For Mg5Te3Se2 (C2/m), the thickness of a film with (100) faces is varied until the ionisation energy is within 0.010 eV of 5.103 eV. All runs use PBE in VASP 6.6.1. Runs exist for 4.6, 9.2, 13.7 and 18.3 Å only. Other settings are not covered.

A first calculation at 13.7 Å gives 5.156 eV.

The value is above the target, and the direction of change is not yet known. A second run at 9.2 Å gives 5.177 eV.

The value moved away from the target, so the search turns to 18.3 Å. It gives 5.101 eV.

With 5.101 eV at 18.3 Å, the target of 5.103 eV is met after three runs.